Objective: the biaxial strain in the (010) plane at which SnSiO4 (Cmmm) has a mean nearest-neighbour distance of 1.888 Å, to within 0.002 Å. Method: PW91 as implemented in SIESTA. Calculations are available only at the following settings: -1.5, -0.75, 0, +0.75 and +1.5 %.

The first setting, 0 %, yields 1.863 Å. It is known that stretching a crystal usually moves its atoms apart. As the value so far is too low, the search moves to +1.5 %, which gives 1.887 Å. As this is within tolerance of the target value, no further runs are needed.